## Selecting from crystals of space group Pmma by mean nearest-neighbour distance

Which of these 11 crystals of space group Pmma has a mean nearest-neighbour distance of 2.35 Å, within 0.03 Å? We calculate the mean nearest-neighbour distance with rev-vdW-DF2 in VASP 6.6.1, one candidate at a time.

The mean atomic mass of all candidates is known beforehand and is given in the table.

```
candidate,mean atomic mass (u)
WMoS4,68.0
WTeO6,50.9
AlBN2,16.5
WMoTe4,131.7
CuGeO3,36.8
CuSiO3,27.9
GaBN2,27.1
ZnPbO2,76.1
CuSnO3,46.1
WSnO5,54.6
AlBP2,24.9
```

Earlier results for crystals of space group Pmma show that those with a higher mean atomic mass mostly have a larger mean nearest-neighbour distance. We use this to guide the choice. For CuGeO3, our first candidate, the calculation gives 1.81 Å. To bring the result up, we pick a crystal with a higher mean atomic mass, namely ZnPbO2 at 76.1 u. The calculation gives 2.10 Å. The result is below the target, so the next candidate should have a higher mean atomic mass. We take WMoTe4, whose mean atomic mass is 131.7 u, and get 2.73 Å. After three runs, the search ends without a match. The results so far, together with the rule that guided the search, place the wanted crystal at a mean atomic mass between 76.1 u and 131.7 u, but none of the untried candidates falls in that range. The closest result was that of ZnPbO2, at 2.10 Å.